# Reaching a set uniaxial stress in Mg3ZnCd2Se3S3 (Cm) by varying the strain along [010] under uniaxial stress

I looked for the strain along [010] under uniaxial stress at which the uniaxial stress of Mg3ZnCd2Se3S3 (Cm) hits -1.8 GPa (tolerance 0.2 GPa), using PET-MAD-S 1.6 in UPET 0.3.1. Runs are only available at -3, -1.5, +1.5 and +3 %.

A first run at -1.5 % gives -0.9 GPa. Since more stretching needs more tensile stress and the value so far is too high, -3 % is the next setting to try. It gives -1.8 GPa. That is close enough, so the search stops after two runs.